Tuning the density of Nb7Ni6 (R-3m) by biaxial strain in the (0001) plane

The task is to find the biaxial strain in the (0001) plane that brings the density of Nb7Ni6 (R-3m) to 8.61 g/cm³ within 0.01 g/cm³. To this end, calculations were performed with CHGNet 0.3.0 in the chgnet package. Only the settings 0, +1, +2 and +3 % are open to calculation in the present work.

The initial run was made at 0 % and produced 8.72 g/cm³.

The value obtained so far is too high. Since stretching a crystal usually lowers its density, the next run was made at +2 %, which gives 8.61 g/cm³.

This value agrees with the target of 8.61 g/cm³ within the tolerance, and the search ends here.